**Finding a crystal with a given defect formation energy among point defects in crystals that contain oxygen**

Using MACE with MACE-MPA-0, the defect formation energy was computed candidate by candidate to find which of 10 point defects in crystals that contain oxygen comes to 13.62 eV within 0.50 eV. The outward shift of the neighbours of each candidate, known from earlier calculations, is listed in the following table.

\begin{tabular}{lrrr}
\hline
candidate & crystal structure & defect & mean outward shift of neighbours (Å) \\
\hline
Al3GaO6 & R-3 & Al vacancy (site 1 of 2), cell of 39 atoms & 0.099 \\
NaLiTa2O6 & R3 & Ta vacancy (site 1 of 2), cell of 39 atoms & 0.284 \\
SrRuO3 & Cmcm & Ru vacancy, cell of 29 atoms & 0.253 \\
Si3GeO8 & P2/m & Ge-on-Si antisite (site 2 of 2), cell of 72 atoms & 0.077 \\
NaLiNb2O6 & R3 & O vacancy (3-fold site), cell of 39 atoms & 0.180 \\
Na3SbO3 & I-43m & O vacancy, cell of 27 atoms & 0.037 \\
K2NbSbO6 & Pmm2 & Sb vacancy, cell of 39 atoms & 0.113 \\
HfTiO4 & Pmn2\_1 & Hf-on-Ti antisite, cell of 24 atoms & 0.086 \\
Zn2CdO3 & P6\_3mc & Zn vacancy (site 2 of 2), cell of 35 atoms & 0.344 \\
Zr2HfTiO8 & I-42m & Zr vacancy, cell of 23 atoms & 0.495 \\
\hline
\end{tabular}

The choice of candidates was guided by earlier results for point defects in crystals that contain oxygen, in which those with a larger outward shift of the neighbours mostly show a higher defect formation energy.

The search opens with the O vacancy in NaLiNb2O6, whose defect formation energy comes out at 4.42 eV.

Since the value falls short, a candidate with a larger outward shift of the neighbours comes next. That is the Zn vacancy in Zn2CdO3 (0.344 Å), which gives 4.57 eV.

Below target. Next is the Zr vacancy in Zr2HfTiO8, chosen for its larger outward shift of the neighbours (0.495 Å), with the result 13.93 eV.

This crystal is therefore the one sought, and the search ends here.